Adjustment of the band gap of Si7SnC8 (R3m) by biaxial strain in the (0001) plane

The following runs, performed with LDA in CP2K, seek the biaxial strain in the (0001) plane that brings the band gap of Si7SnC8 (R3m) to 0.99 eV, with a tolerance of 0.02 eV. The structural parameters on which these values rest were obtained in an earlier relaxation with r2SCAN. Calculations are available only at the following settings: -1, 0, +1 and +2 %.

The first run, at +1 %, gives 0.87 eV.
The value is too low, and one run alone does not indicate how the setting should change. A second calculation at +2 % yields 1.00 eV.
This value meets the target of 0.99 eV within the tolerance, which concludes the search.
By interpolation between the results, the setting for exactly 0.99 eV is estimated at about +1.92 %.